Among crystals of space group R-3m: finding a crystal with a given mean nearest-neighbour distance

Among 10 crystals of space group R-3m, we looked for one with a mean nearest-neighbour distance of 2.933 Å, within 0.030 Å. The mean nearest-neighbour distance was calculated with revTPSS in VASP, candidate by candidate.

For each candidate, the mean atomic mass was known in advance. The table gives it.

\begin{tabular}{lr}
\hline
candidate & mean atomic mass (u) \\
\hline
Rb2CdSe2O6 & 48.8 \\
K2CdSe2O6 & 40.4 \\
RhRu & 102.0 \\
Cs2CdSe2O6 & 57.5 \\
TaNb3N4 & 64.5 \\
Na2CdSe2O6 & 37.5 \\
NiCu & 61.1 \\
Sb & 121.8 \\
CoRh & 80.9 \\
K4ZnP2 & 40.5 \\
\hline
\end{tabular}

The choice followed earlier results for crystals of space group R-3m. In these, the mean nearest-neighbour distance was mostly larger where the mean atomic mass was higher.

A first calculation on Cs2CdSe2O6 gave a mean nearest-neighbour distance of 2.055 Å.

Below the target. A crystal with a higher mean atomic mass was needed. We took Sb (121.8 u), which gave 2.927 Å.

That result lay within the tolerance. This was the crystal looked for, found after two runs.